### Choice of biaxial strain in the (001) plane for a target Fermi velocity of Ga2PN (P4/mmm)

The Fermi velocity of Ga2PN (P4/mmm) should reach 4.75 ×10⁵ m/s, within 0.05 ×10⁵ m/s. The biaxial strain in the (001) plane needed for this is found by LAK calculations in VASP 6.6.1. Runs can be made at -2.4, -1.2, 0, +1.2 and +2.4 % and at no other settings.

At 0 %, the first run yields 5.00 ×10⁵ m/s.

Too high, and the direction is not yet known. A probe at +2.4 % gives 4.48 ×10⁵ m/s.

The last two runs, joined by a straight line, point to about +1.2 %. The nearest setting, +1.2 %, gives 4.75 ×10⁵ m/s.

With the target of 4.75 ×10⁵ m/s met within tolerance, no further run is needed. The search took three runs.